The task is set for NaScO2 (R-3m). At which biaxial strain in the (0001) plane does its minimum optical phonon frequency come to 170.7 cm⁻¹, within 0.5 cm⁻¹? Calculations with PBEsol in Quantum ESPRESSO are used to answer this. No settings other than -1, 0, +1 and +2 % can be used for the runs.

At 0 %, a first value of 167.0 cm⁻¹ is obtained. This is too low. From one run, the direction is not known. So a second run is made at +1 %. It gives 163.1 cm⁻¹.

A straight line through the last two runs reaches the target at about -0.9 %. The nearest available setting is -1 %. It gives 170.4 cm⁻¹. This lies within the tolerance of the target. The search is finished after three runs.